# Searching among crystals of space group P-4m2 for a given minimum direct gap

Among 8 crystals of space group P-4m2, we look for one with a minimum direct gap of 0.9 eV, within 0.1 eV. The minimum direct gap is calculated with revPBE+D3(BJ) in CP2K 2026.2 for one candidate after another. Below is the volume per atom of each candidate, taken from earlier calculations.

```
candidate,volume per atom (Å³)
Zn2SeS,20.73
GaAlN2,10.81
InAlSb2,31.33
GaAlSb2,28.46
In2AsP,26.79
Ga2AsP,21.19
Cd2SeS,26.61
GaInP2,22.52
```

We let earlier results for crystals of space group P-4m2 guide the choice. In those, a larger volume per atom mostly came with a smaller minimum direct gap.

1. Starting with GaInP2, we obtain 1.1 eV.
2. The value lies above the target. Moving to a larger volume per atom, we calculate Cd2SeS, whose volume per atom is 26.61 Å³, and get 0.9 eV.

This value is within the tolerance, so this crystal is the one we wanted.